The question here is at which pressure the density of BN (zinc blende) reaches 3.619 g/cm³, within 0.007 g/cm³. Calculations with PBEsol in ABINIT are used to answer it. The available settings are limited to 0, 4, 8, 12 and 16 GPa, and no runs are possible between or beyond them.

The first run, at 0 GPa, gives 3.511 g/cm³. With the result too low, the choice of the next setting follows from the fact that pressure raises the density. Running 8 GPa gives 3.582 g/cm³. From the last two runs, a linear estimate places the target near 12.2 GPa. The run at 12 GPa, the nearest available setting, gives 3.616 g/cm³. This is within the tolerance, so the search ends here after three runs.